For SrTiO3 (cubic perovskite), the question is which strain along [111] under uniaxial stress brings the band gap to 1.70 eV, within 0.01 eV. Runs with PBE in VASP settle it. Only a discrete set of settings can be examined here, namely 0, +0.8, +1.6 and +2.4 %.

We begin at 0 % and obtain 1.78 eV. A value that is too high at the very edge of the range leaves only one side to search. Of the settings on that side, +1.6 % comes next. It gives 1.73 eV.

Drawing a straight line through the last two results, we expect the target at about +2.56 %. The closest setting we can use is +2.4 %. It gives 1.70 eV. The result meets the target of 1.70 eV within the tolerance, which ends the search after three runs.